# Searching crystals of space group P4/mmm for a target formation energy

Target: a formation energy of -0.7010 eV/atom, within 0.1000 eV/atom. The candidates are 10 crystals of space group P4/mmm. Their formation energy is calculated one by one with r2SCAN in VASP.

The mean nearest-neighbour distance of every candidate is known from earlier calculations. It is listed below.

```
candidate	mean nearest-neighbour distance (Å)
CsLaSi2O6	2.0285
La2ScAlO6	2.0724
BaSr2Pb3O9	2.2971
ZrGa5Co	2.5489
BaSrHfSnO6	2.2174
Al2Pt	2.5711
AlInAu6	2.8664
BaSr2Ge3O9	2.0721
ScAl2BiO6	1.9911
BaSr2Sn3O9	2.2072
```

Among crystals of space group P4/mmm, a larger mean nearest-neighbour distance mostly goes with a higher formation energy. Earlier results show this. The choice of candidate follows from it.

1. The first candidate is AlInAu6. Its formation energy comes out at -0.1462 eV/atom.
2. This lies above the target. The search moves to a smaller mean nearest-neighbour distance. The candidate is Al2Pt (2.5711 Å), and it gives -0.6565 eV/atom.

That is the crystal looked for. No further candidates are needed.